Among 8 magnesium vacancies, we look for one with a defect formation energy of 5.261 eV ± 0.300 eV. Candidates are calculated one by one with SevenNet-0 in SevenNet. Table: outward shift of the neighbours for each candidate, from earlier calculations.

```
candidate  crystal structure                                      defect  mean outward shift of neighbours (Å)
MgSiO3                  C2/m                Mg vacancy, cell of 29 atoms                                 0.015
Mg5ZnS6                 Cmmm  Mg vacancy (site 3 of 3), cell of 23 atoms                                 0.086
MgAl2                   Cmcm                Mg vacancy, cell of 35 atoms                                −0.092
MgCuSb          half-Heusler                Mg vacancy, cell of 23 atoms                                −0.031
MgTaNbO6             P-42_1m                Mg vacancy, cell of 35 atoms                                 0.109
MgSb2O6             P4_2/mnm                Mg vacancy, cell of 35 atoms                                 0.039
Mg3Al2O6                 R3m  Mg vacancy (site 2 of 3), cell of 43 atoms                                 0.241
MgSnP2                 I-42d                Mg vacancy, cell of 31 atoms                                −0.327
```

Since earlier results for magnesium vacancies mostly pair a larger outward shift of the neighbours with a higher defect formation energy, the search is guided by the outward shift of the neighbours.

For the Mg vacancy in MgSb2O6, the first candidate, the defect formation energy is 8.945 eV.

The value exceeds the target, so the choice moves to a smaller outward shift of the neighbours. The Mg vacancy in MgAl2 (−0.092 Å) gives 0.426 eV.

A straight line through the last two results puts the target at an outward shift of the neighbours of about −0.018 Å. Of those left, the Mg vacancy in MgCuSb (−0.031 Å) is nearest and gives 1.089 eV.

Too low, so next a crystal with a larger outward shift of the neighbours: the Mg vacancy in MgSiO3, at 0.015 Å. It gives 7.330 eV.

After four runs, the search ends without a match. The results so far and the rule that guided the search put the wanted outward shift of the neighbours between −0.031 Å and 0.015 Å, but no untried candidate falls in that range. The closest result was that of the Mg vacancy in MgSiO3, at 7.330 eV.